Goal: find one of 12 single layers with an effective hole mass of 0.323 mₑ, within 0.040 mₑ. Candidates are calculated one by one with rev-vdW-DF2 in VASP.

Earlier calculations provide the minimum direct gap for all candidates, as listed here.

| candidate | minimum direct gap (eV) |
|---|---|
| InSe | 1.6 |
| Sn4SeS3 | 1.1 |
| Si3H | 1.4 |
| HfPtSe2S2 | 0.9 |
| Bi2Te3 | 1.2 |
| In2IBr | 2.0 |
| TiGeO3 | 2.1 |
| Ge2PBr | 1.2 |
| Ge6Sn2Se5S3 | 1.2 |
| GaSb3Te2SeS3 | 0.6 |
| ScHO2 | 3.8 |
| ZrHfSe4 | 0.5 |

Earlier results for single layers show that those with a larger minimum direct gap mostly have a larger effective hole mass. This guides the choice.

Candidate 1 is Bi2Te3, with a result of 0.553 mₑ. The result is above the target. Next is HfPtSe2S2, whose minimum direct gap is smaller, at 0.9 eV. It gives 0.317 mₑ. This is the one that was looked for. The search stops after two runs.